Exercise: choosing among crystals that contain iron by maximum atomic spin moment

Find, among 13 crystals that contain iron, one with a maximum atomic spin moment of 2.09 μB within 0.06 μB. Each candidate is calculated in turn with AM05 in SIESTA 5.4.2.

Start from volume per atom, known for each candidate from earlier calculations.

| candidate | volume per atom (Å³) |
|---|---|
| K2FeCuCl6 (P4/mmm) | 23.16 |
| FeCl2 (rutile) | 19.95 |
| MnFe2 (Fmmm) | 10.66 |
| Fe2Co (Fmmm) | 10.95 |
| FePO3 (R3m) | 12.54 |
| Fe2RuBiO6 (R3) | 11.39 |
| FeNi (CsCl type) | 11.04 |
| FeNi2 (cubic Laves) | 11.13 |
| K2FeCuH6 (P4/mmm) | 10.81 |
| FeF2 (rutile) | 11.95 |
| Fe3Au (Cu3Au type) | 12.77 |
| K2FeCuF6 (P4/mmm) | 14.00 |
| FePt (CsCl type) | 13.69 |

Earlier results for crystals that contain iron show that a larger volume per atom mostly goes with a larger maximum atomic spin moment. This guides the choice.

1. First, K2FeCuCl6. Its maximum atomic spin moment comes out as 3.58 μB.
2. Since the value is too high, K2FeCuF6 follows, its volume per atom being smaller at 14.00 Å³. It yields 3.90 μB.
3. With K2FeCuF6, the result departs from the target despite the rule of thumb. Volume per atom is therefore not everything, and we proceed. To bring the value down, we choose a smaller volume per atom. MnFe2 has 10.66 Å³ and gives 2.10 μB.

The search ends here: this crystal is the one sought, after three runs.